Finding the biaxial strain in the (010) plane that gives GaSiGeO6 (P2) a target in-plane stress

The task is to find the biaxial strain in the (010) plane that gives GaSiGeO6 (P2) an in-plane stress of 0.756 GPa, to within 0.080 GPa. The runs use MACE-MPA-0 in MACE 0.3.16. Calculations are available only at the following settings: -1.5, -0.75, +0.75 and +1.5 %.

We start at -0.75 % and obtain -0.418 GPa.

The value so far is too low. Since more stretching needs more tensile stress, the next run moves to +1.5 %, which gives 0.745 GPa.

The search is complete, since the result now meets the target of 0.756 GPa within the tolerance. It used two runs.